The search runs over 9 crystals that contain gallium. The target band gap is 3.60 eV, within 0.10 eV. One candidate at a time gets an HSE06 calculation in VASP 6.6.1. The geometries were fixed in advance. They had been relaxed with PBEsol.

One thing is known in advance: the mean atomic mass. This table gives it for each candidate.

| candidate | mean atomic mass (u) |
|---|---|
| Ga2In4Sb3As3 (P3m1) | 99.1 |
| AlGa3P4 (P3m1) | 45.0 |
| Sc2AlGaCd2O8 (Pm) | 38.5 |
| GaIn2P3 (Imm2) | 65.4 |
| Al3Ga4InSb4As4 (Pm) | 78.8 |
| Mg2Sc2AlGaO8 (Pm) | 25.9 |
| Ga3In3As5P (Cm) | 79.9 |
| Y7GaN8 (P-6m2) | 50.3 |
| Ga2In2Bi3P (Pmm2) | 128.4 |

Earlier results for crystals that contain gallium show a trend. Those with a higher mean atomic mass mostly have a smaller band gap. We use this to guide the choice.

First up is Ga3In3As5P, which gives 0.59 eV. Below target. We go to Mg2Sc2AlGaO8, with its lower mean atomic mass of 25.9 u, and get 5.45 eV. Fit a line through the two latest results. It suggests a mean atomic mass of roughly 46.5 u. Among the rest, AlGa3P4 is closest with 45.0 u. That gives 2.22 eV. The last two results define a straight line. That line reaches the target near a mean atomic mass of 36.8 u. So we take Sc2AlGaCd2O8, at 38.5 u, and get 3.57 eV. This is close enough to 3.60 eV. So this crystal is the one we wanted.